## HfO2 (P2_1/c): share of Hf replaced by W needed for a given lattice parameter a

Goal: find the share of Hf replaced by W at which the lattice parameter a of HfO2 (P2_1/c) reaches 4.984 Å, within 0.010 Å. Calculated with PBEsol in SIESTA. Settings are limited to 0, 25, 50, 75 and 100 %. Other values cannot be run.

First calculation at 50 % gives 5.011 Å. Too high. One run does not show which way to go. Second run at 75 %: 4.937 Å. The search ends here. The results for 50 % and 75 % bracket 4.984 Å, but both miss the tolerance. 50 % comes closest with 5.011 Å. A line through the two results hits 4.984 Å near 59 %.